Question: which of 13 crystals that contain zirconium reaches a maximum zone-centre phonon frequency without LO shift of 400 cm⁻¹, to within 10 cm⁻¹? Candidates are run one after another with r2SCAN in VASP.

Here is the mean nearest-neighbour distance for each candidate, taken from earlier calculations.

```
candidate     structure  mean nearest-neighbour distance (Å)
ZrOs          CsCl type                                 2.84
ZrW2        cubic Laves                                 2.85
ZrCdCu2Se4        I-42m                                 2.48
Zr2Ag            I4/mmm                                 3.02
ZrPtSi             Pnma                                 2.58
ZrN         zinc blende                                 2.15
ZrO           rock salt                                 2.29
LuZrHf2            Pmm2                                 3.17
ZrCr2       cubic Laves                                 2.65
Zr2Rh            I4/mcm                                 2.80
ZrHfSi2          P4/mmm                                 2.69
ZrTaSe2           P-6m2                                 2.62
ZrHfB2           P4/mmm                                 2.43
```

In earlier results for crystals that contain zirconium, the ones with a larger mean nearest-neighbour distance have mostly had a lower maximum zone-centre phonon frequency without LO shift. We use this to pick the next candidate.

A first calculation for Zr2Ag gives a maximum zone-centre phonon frequency without LO shift of 207 cm⁻¹.

The result is below the target, so the next candidate should have a smaller mean nearest-neighbour distance. ZrTaSe2, with 2.62 Å, comes out at 287 cm⁻¹.

Since that is too low, we pick ZrO, whose mean nearest-neighbour distance is smaller at 2.29 Å. Its result is 396 cm⁻¹.

That fits, so the search stops with this crystal.